For Ti3Ag (Cu3Au type), the biaxial strain in the (001) plane is sought at which the density comes to 6.000 g/cm³ (within 0.008 g/cm³). Calculations with PBE in Quantum ESPRESSO were used for this. Only a fixed set of settings can be used for the runs, namely -2, -1, 0, +1 and +2 %.

Starting at -2 %, the result is 6.158 g/cm³. The value so far is too high. Since stretching a crystal usually lowers its density, the next run uses -1 %, which gives 6.112 g/cm³.

A linear estimate from the last two runs puts the target at about +1.4 %. The closest setting available, +1 %, was used and gives 6.033 g/cm³. The linear estimate based on the last two points is about +1.8 %. Since +2 % is the nearest setting that can be used, it was run next and yields 6.001 g/cm³. This falls within the tolerance, so the search is complete after four runs.